Finding the biaxial strain in the (001) plane that gives TaAlO4 (C2/m) a chosen mean nearest-neighbour distance

The aim is to find the biaxial strain in the (001) plane giving TaAlO4 (C2/m) a mean nearest-neighbour distance of 1.846 Å, accurate to 0.002 Å. Each run is a PBEsol calculation in VASP. Any answer must be taken from the settings that can actually be run, which are -3, -2, -1 and 0 %.

At 0 %, the first value obtained is 1.868 Å. The current value is too high. It is known that stretching a crystal usually moves its atoms apart, so −2 % is the sensible next step. The run at −2 % gives 1.845 Å. That is within the tolerance, and the search is complete. By interpolation between the runs, exactly 1.846 Å would fall at about −1.91 %.